Setting the product of resistivity and mean free path of AlIr (CsCl type) by varying the pressure

For AlIr (CsCl type), the product of resistivity and mean free path depends on the pressure. The aim is a product of resistivity and mean free path of 23.646 ×10⁻¹⁶ Ω m², within 0.020 ×10⁻¹⁶ Ω m². We calculate it with PBEsol in VASP 6.6.1. The choice of setting is limited. A run can be made at 0, 2, 4, 6 and 8 GPa only.

A first calculation at 0 GPa yields 23.261 ×10⁻¹⁶ Ω m². The value from the first run is too low. That run used the outermost setting, so nothing lies further in that direction. We therefore turn to 2 GPa, and obtain 23.389 ×10⁻¹⁶ Ω m². A straight line through the last two runs reaches the target at about 6.0 GPa. The nearest available setting is 6 GPa. It gives 23.520 ×10⁻¹⁶ Ω m². A linear estimate from the last two results points to about 9.8 GPa. We take the closest setting, 8 GPa, and obtain 23.646 ×10⁻¹⁶ Ω m². This is within the tolerance. No further run is needed.